The aim is to find the shear strain between [1-100] and [11-20] at which the mean nearest-neighbour distance of AlGa3P4 (R3m) reaches 2.3652 Å, within 0.0010 Å. Calculations with PET-OMat-S in UPET 0.3.1 answer this. Each calculation must use one of the settings 0, +2.25, +4.5 and +6.75 %. Settings outside this list are not available.

At 0 %, the result is 2.3830 Å.

The first run was made at an extreme setting. Its result was too high. This left only the settings on one side as candidates. The next choice was +2.25 %, which gave 2.3749 Å.

Following a straight line through the two latest results, the target should lie near +4.9 %. The run is made at +4.5 % and yields 2.3659 Å.

The result meets the target of 2.3652 Å within the tolerance. No further run is needed, and the search ends after three runs.